Searching crystals that contain sulfur for a target Debye temperature

Which of 13 crystals that contain sulfur reaches a Debye temperature of 250.7 K within 10.0 K? I address this with LDA calculations in SIESTA 5.4.2, one candidate after another.

The following table lists the mean atomic mass of all candidates, which is known beforehand.

| candidate | mean atomic mass (u) |
|---|---|
| Mg3CdTe2SeS (Pmm2) | 68.94 |
| K2BaS2 (P-3m1) | 55.93 |
| SnS2 (Fd-3m) | 60.94 |
| Hg2TeS (P3m1) | 140.21 |
| SnSO (Imma) | 55.59 |
| SrPb3S4 (Pm-3m) | 104.68 |
| CdHgSeS (P3m1) | 106.01 |
| MgScS2I (I-4m2) | 52.06 |
| Ga2CS (P3m1) | 45.88 |
| Hg6TeS5 (P31m) | 124.29 |
| Al2CuAsS2 (I-4m2) | 42.76 |
| CdHgS2 (P4/mmm) | 94.28 |
| GeS (rock salt) | 52.34 |

Earlier results for crystals that contain sulfur show that those with a higher mean atomic mass mostly have a lower Debye temperature. I use this trend to guide the choice of the next candidate.

A first calculation for Ga2CS yields 463.2 K.

With the result above the target, I move to SrPb3S4, whose mean atomic mass of 104.68 u is higher. The calculation gives 254.7 K.

The value agrees with 250.7 K within the tolerance, so this crystal is the answer to the search.